# Finding the biaxial strain in the (010) plane that gives SnPbF4 (C222_1) a target minimum direct gap

We want the minimum direct gap of SnPbF4 (C222_1) to come to 3.01 eV, give or take 0.01 eV, and we look for the biaxial strain in the (010) plane that does this. Each run is an LDA calculation in VASP. Keep in mind that the structures were not relaxed with the same method: the relaxation was done with r2SCAN. Our choice is restricted to -2, -1, 0, +1 and +2 %, because these are the only settings at which a run can be done.

At 0 %, the starting point, the result is 3.07 eV.

Since the result is too high and one run gives no direction, we add a run at −1 %. It gives 3.04 eV.

The linear estimate from the two latest results is about −2.0 %. The closest setting to that is −2 %, which gives 3.01 eV.

With this, we are within the tolerance of the target, and no further runs are needed.